Suppose we need the maximum zone-centre phonon frequency without LO shift of AlRu (CsCl type) to be 327 cm⁻¹, within 2 cm⁻¹. Calculations with PET-OMAD-S in UPET tell us which pressure achieves this. Calculations are available only at the following settings: 0, 3, 6 and 12 GPa.

The first run, at 0 GPa, gives 317 cm⁻¹. The opening run was placed at the edge of the range of settings. Its result fell short of the target, which leaves only the settings on one side to explore. Moving to 6 GPa gives 335 cm⁻¹. Drawing a straight line through the two most recent results, the target lies at roughly 3.3 GPa. At the nearest setting, 3 GPa, the result is 326 cm⁻¹. That is close enough to the target of 327 cm⁻¹, and the search stops.

The table below lists every run described above, in the order in which it was carried out.

| pressure (GPa) | max. phonon at Γ, no LO shift (cm⁻¹) |
|---|---|
| 0 | 317 |
| 6 | 335 |
| 3 | 326 |